Screening crystals of space group I-4 for a set value of minimum direct gap

This report tracks a search among 11 crystals of space group I-4 for a minimum direct gap of 3.31 eV within 0.10 eV, using LAK in VASP 6.6.1, one candidate per run. The structures used here had been relaxed with r2SCAN.

Known mean atomic masses of the candidates:

| candidate | mean atomic mass (u) |
|---|---|
| Cu2GePbS4 | 66.90 |
| AlIn2BN4 | 40.43 |
| Ga4As2PN | 59.21 |
| HfSi5N8 | 30.78 |
| Zn4HgTe5 | 110.01 |
| Al4As2PN | 37.84 |
| ZnAg2GeTe4 | 108.02 |
| SiGe5N8 | 35.95 |
| YAlIn2N4 | 50.19 |
| AlTlCdTe4 | 122.02 |
| AlIn2AsN4 | 48.45 |

Earlier results show that for crystals of space group I-4 the mean atomic mass and the minimum direct gap mostly move in opposite directions: a higher mean atomic mass, a smaller minimum direct gap. The choice follows this rule.

1. The first candidate is YAlIn2N4, with a minimum direct gap of 2.26 eV.
2. Too low. We move to a lower mean atomic mass and take HfSi5N8 (30.78 u), which gives 4.39 eV.
3. A straight line through the last two results puts the target at a mean atomic mass of about 40.62 u. Of the remaining candidates, AlIn2BN4 comes nearest (40.43 u) and gives 2.14 eV.
4. The last two results, joined by a straight line, point to a mean atomic mass near 35.41 u. Among those left, SiGe5N8 at 35.95 u is closest, and it gives 3.34 eV.

That matches the target of 3.31 eV, so this crystal is the one sought. The search ends after four runs.